Looking for the right effective electron mass among crystals that contain scandium

The search is for one of 13 crystals that contain scandium with an effective electron mass of 0.48 mₑ, give or take 0.04 mₑ. Each candidate is calculated in turn with r2SCAN in the unnamed code. The structures themselves were not relaxed in these calculations. That step had been done earlier with PBE.

The band gap of every candidate is known from previous calculations. Here they are:

| candidate | structure | band gap (eV) |
|---|---|---|
| Sc2SiGeO7 | Cm | 4.94 |
| Y2ScAlN4 | Cm | 2.26 |
| YScAlInN4 | Cm | 2.04 |
| Sc2O3 | Ia-3 | 4.39 |
| ScInO3 | P-3m1 | 1.11 |
| ScGa2N3 | P6_3mc | 2.47 |
| ScInCdO4 | R3m | 1.63 |
| SrSc4PbO8 | Amm2 | 2.84 |
| ScAuO2 | R-3m | 2.20 |
| GdSc2InO6 | P-3m1 | 2.52 |
| Sc7AlN8 | C2/m | 0.50 |
| Sc3AlGa2N6 | Cm | 2.86 |
| Sc7GaN8 | C2/m | 0.61 |

Past results for crystals that contain scandium point the way, since a larger band gap in these crystals has mostly come with a larger effective electron mass.

First up is Sc2SiGeO7, and its effective electron mass is 2.30 mₑ. That is too high, so the next pick has a smaller band gap: Sc7GaN8, at 0.61 eV. It gives 0.30 mₑ. A straight line through the last two results puts the target at a band gap of about 1.00 eV. Of the crystals left, ScInO3 comes closest, at 1.11 eV, and it gives 0.46 mₑ. So this is the crystal we set out to find, and it took three runs to get there.